Which of these 12 crystals that contain magnesium reaches a band gap of 1.85 eV within 0.10 eV? Running them in turn with HSE06@PBE in GPAW. Geometry came from an earlier relaxation with PBE, not with the method used here.

Each candidate's mean atomic mass is already available. Here it is.

```
candidate	structure	mean atomic mass (u)
Mg2GeO4	P-3m1	26
MgZnSi2O6	Cm	24
MgZnSe2	P-4m2	62
Mg2Zn2Ge3SnO12	R3	35
MgZn4CdSe2S4	C222	57
Mg2PBr	R-3m	40
MgGeO3	R-3	29
Mg2GeSnN4	Pc	37
Mg3ZnGe4O12	C2	31
Na2MgSi2O6	R-3	20
MgPbS2	P3m1	74
Mg2HfGeO6	R3	40
```

We pick using a trend seen before in crystals that contain magnesium. Those with a higher mean atomic mass mostly have a smaller band gap. The trend is not assumed beyond crystals that contain magnesium.

Started with Mg2GeO4. Got 5.12 eV. The value is too high. With a higher mean atomic mass of 62 u, MgZnSe2 is next and gives 2.64 eV. From the last two results, a straight line points to a mean atomic mass of about 73 u. Ran MgPbS2 (74 u): 1.86 eV. That matches the target of 1.85 eV. This is the crystal we looked for.